### Screening of crystals that contain magnesium for a target shear modulus

MACE-MPA-0 calculations in MACE are used to identify, among 10 crystals that contain magnesium, a crystal whose shear modulus equals 63.21 GPa within 2.00 GPa. One candidate is calculated at a time.

Values of the mean nearest-neighbour distance from earlier calculations are given below for all candidates.

| candidate | mean nearest-neighbour distance (Å) |
|---|---|
| MgTiTa2O8 (P2) | 1.93 |
| Mg2ZnCd5O8 (Cm) | 2.07 |
| Mg4CuO5 (I4/m) | 2.11 |
| MgGa4CdO8 (F-43m) | 2.03 |
| LuMgHg2 (Heusler) | 3.07 |
| Mg2Zn3CdS6 (P3m1) | 2.40 |
| Mg2ZrTiO6 (P4/mmm) | 2.12 |
| Mg2AlCuS4 (I-42m) | 2.34 |
| MgCd2N2 (I4/mmm) | 2.15 |
| MgCdSe2 (I-42d) | 2.62 |

The choice of candidates is guided by earlier results for crystals that contain magnesium, in which those with a larger mean nearest-neighbour distance mostly show a lower shear modulus.

Calculation of the first candidate, MgCdSe2, gives 15.34 GPa.

As the result is too low, MgGa4CdO8 is calculated next, its mean nearest-neighbour distance of 2.03 Å being smaller. It yields 62.14 GPa.

This crystal is therefore the one sought, and the search was ended after two runs.